For ScTe (P6_3/mmc), the question is which share of Te replaced by Se gives a lattice parameter a of 4.1747 Å within 0.0200 Å. It is answered with PET-MAD-S 1.6 calculations, run in UPET 0.3.1. For this question the available settings are 0, 25, 62.5, 87.5 and 100 %. No other values can be computed.

The search starts at 100 %, with a result of 3.8240 Å.
The search began at the edge of the available settings, where the result came out too low. This leaves one direction open, and the run with 62.5 % gives 3.9306 Å.
The last step went the right way but not far enough, so the next run is at 25 %, further on. It gives 4.0412 Å.
The result approached the target but fell short, so the search continues at 0 %, which gives 4.1669 Å.
This is within the tolerance of the target, so the search ends after four runs.